### Locating the thickness of a film with (110) faces at which CaMgGe (half-Heusler) attains a given ionisation energy

A series of PBE calculations in VASP was undertaken to establish the thickness of a film with (110) faces at which the ionisation energy of CaMgGe (half-Heusler) lies within 0.020 eV of 3.295 eV. The runs are restricted to 4.8, 9.6, 14.4 and 19.2 Å, and no other settings are available.

The initial run was made at 9.6 Å and produced 3.619 eV.

To determine the direction of change, given that the value is too high, a second run was made at 14.4 Å. It produced 3.653 eV.

The last step went in the wrong direction, so the next run was made on the other side, at 4.8 Å. It gave 3.302 eV.

This lies within the tolerance of the target, and the search is concluded after three runs.